The question here is which of 9 crystals of space group Cm has a minimum direct gap of 1.55 eV, within 0.10 eV. We calculate the minimum direct gap for one candidate at a time, using HSE06@PBE in GPAW 26.7.0. The crystal structures had been relaxed with PBE+D3(BJ) before these calculations.

The table below lists the mean atomic mass of each candidate, which is already known.

```
candidate   mean atomic mass (u)
AsPN2Cl4                    34.5
Hf3SeS5                     86.1
BiPN2Cl4                    51.2
WMo2Se3S3                   78.8
GeSn2Se4S2                  76.7
W4Te3Se5                   126.1
SbPN2Cl4                    40.3
SiGe2P3                     44.4
BiSbTe2S                   123.6
```

In crystals of space group Cm, as earlier results show, the minimum direct gap mostly decreases as the mean atomic mass becomes higher. This served as our guide in the search. Our first candidate, SiGe2P3, gives a minimum direct gap of 0.85 eV. Since the value is too low, the next choice is AsPN2Cl4, with a lower mean atomic mass of 34.5 u. Its result is 4.44 eV. A linear estimate from the last two results gives a mean atomic mass of about 42.5 u. The closest remaining candidate is SbPN2Cl4, at 40.3 u. It gives 3.90 eV. It is worth recording how this search ended. The runs completed so far, read alongside the search rule, indicate that the crystal we are looking for should have a mean atomic mass between 40.3 u and 44.4 u. None of the remaining candidates lies in that window, so the search closes without a result. Of the crystals computed, SiGe2P3 came closest, with 0.85 eV.